Density of states near the Fermi level of NbWTe2Se2 (P3m1) as a function of biaxial strain in the (0001) plane

For NbWTe2Se2 (P3m1), the biaxial strain in the (0001) plane is varied until the density of states near the Fermi level is within 0.01 states/eV per atom of 0.69 states/eV per atom. The runs use PBE+D3(BJ) in VASP. Results can be obtained for -3, -2, -1 and 0 %, and for no setting in between or beyond.

At -3 %, the first calculation gives 0.78 states/eV per atom.

The first run used the setting at one end of the range. Its value was too high. Only settings on one side are left, so -1 % is next. It gives 0.62 states/eV per atom.

Fitting a straight line to the last two results puts the target near -1.9 %. The run is made at -2 %, the nearest available setting, giving 0.69 states/eV per atom.

With this result the target of 0.69 states/eV per atom is met within the tolerance, after three runs in total.